Sought: which of 13 crystals that contain tellurium has a band gap of 4.2 eV, within 0.2 eV. The band gap is calculated with TASK in VASP, one candidate at a time. Prior to these calculations, all structures had been relaxed with r2SCAN. The mean atomic mass of each candidate is already known and is listed below.

```
candidate      structure  mean atomic mass (u)
Pt3SnTe8            P2/m                143.73
Zn2TeSe            I-42d                 84.33
Ca2GaCuTe4         I-42m                 90.48
ZnCdHgTe3           Imm2                126.86
Mg2GaCuTe4         I-42m                 86.53
Ag2HgSnTe4          Amm2                130.68
Au2HgSnTe2S2        Fmm2                129.07
NaMg2AlTe4         I-42m                 76.12
CdHgTeSe            Pmm2                129.89
Mg2AlAuTe4         I-42m                 97.87
Cu2SnTe3            Imm2                104.77
Mg2Zn3TeS4           R3m                 50.06
TeO2          P2_12_12_1                 53.20
```

The choice was guided by earlier results for crystals that contain tellurium: where the mean atomic mass is higher, the band gap is mostly smaller.

For CdHgTeSe, taken first, the band gap is 0.6 eV. The result is too low, so a crystal with a lower mean atomic mass is taken next: TeO2, with 53.20 u. It gives 4.2 eV. With this, a crystal matching the target of 4.2 eV is identified. The search ends here.